**Search over thickness of a film with (11-20) faces for a prescribed band gap of HgSnCO (R3m)**

Target: band gap of HgSnCO (R3m) equal to 0.40 eV, tolerance 0.03 eV. Variable: thickness of a film with (11-20) faces. Method: WC. Program: SIESTA. Structural relaxation was performed separately, with PBE. Runs are available only at the following settings: 3.6, 7.2, 10.9 and 14.5 Å.

Starting at 3.6 Å, the result is 0.83 eV. First run: boundary setting, value too high. Consequently only one direction is open. The next run, with 10.9 Å, returns 0.42 eV. This meets the target: at 10.9 Å the value is 0.42 eV. The search used two runs.